The question is at which pressure the volume per atom of TiCu (P4/nmm) reaches 14.182 Å³, within 0.030 Å³. I answer it with PBE calculations in CP2K. My calculations are restricted to the settings 0, 1.5, 3, 4.5 and 6 GPa, so I cannot evaluate any value in between.

The first run, at 0 GPa, gives 14.488 Å³. The last run left the value too high. Given that pressure lowers the volume per atom, the next setting should be 3 GPa. With it I get 14.174 Å³. With this the target is met, and I close the search after two runs. Interpolating the results, exactly 14.182 Å³ corresponds to about 2.92 GPa.